# The thickness of a film with (111) faces required for a chosen minimum direct gap in Cu2O (Pn-3m)

Find the thickness of a film with (111) faces for which the minimum direct gap of Cu2O (Pn-3m) is 1.509 eV, to within 0.010 eV. The minimum direct gap comes from HSE03 calculations in VASP 6.6.1. Before these calculations, the structures had been relaxed with PBE. The available settings are 5, 7.5, 10 and 12.5 Å. There are no runs at any other setting.

The first run is at 7.5 Å and gives 1.643 eV. Too high, and one run alone gives no direction. At 5 Å the result is 1.744 eV.

That took us further off. On the other side, at 10 Å, the result is 1.565 eV. Right direction, too short a step. So we go on to 12.5 Å, which gives 1.506 eV. So 12.5 Å is the answer, with 1.506 eV. We needed four runs.